## Search among crystals of the CsCl type for a given maximum zone-centre phonon frequency without LO shift

Aim: to find which of 13 crystals of the CsCl type has a maximum zone-centre phonon frequency without LO shift of 232.3 cm⁻¹, within 4.0 cm⁻¹. The maximum zone-centre phonon frequency without LO shift is calculated with PBE in Quantum ESPRESSO, one candidate at a time. The mean atomic mass of each candidate is already known and is listed below.

| candidate | mean atomic mass (u) |
|---|---|
| HfPb | 192.84 |
| CoSi | 43.51 |
| NiGe | 65.66 |
| TiZn | 56.62 |
| ZnCu | 64.46 |
| MnZn | 60.16 |
| ZrHf | 134.86 |
| MnNi | 56.82 |
| RuSi | 64.58 |
| GaCo | 64.33 |
| TiNi | 53.28 |
| FeCo | 57.39 |
| CoPt | 127.01 |

For crystals of the CsCl type, previous results show that the maximum zone-centre phonon frequency without LO shift is mostly lower where the mean atomic mass is higher. The next candidate is chosen with this in mind.

GaCo is calculated first, giving a maximum zone-centre phonon frequency without LO shift of 227.2 cm⁻¹. This is too low, so a crystal with a lower mean atomic mass is taken next: FeCo, with 57.39 u. It gives 246.2 cm⁻¹. Since the value lies above the target, MnZn is chosen for its higher mean atomic mass of 60.16 u. Its result is 232.5 cm⁻¹. This crystal is therefore the one sought, and no further candidates are examined.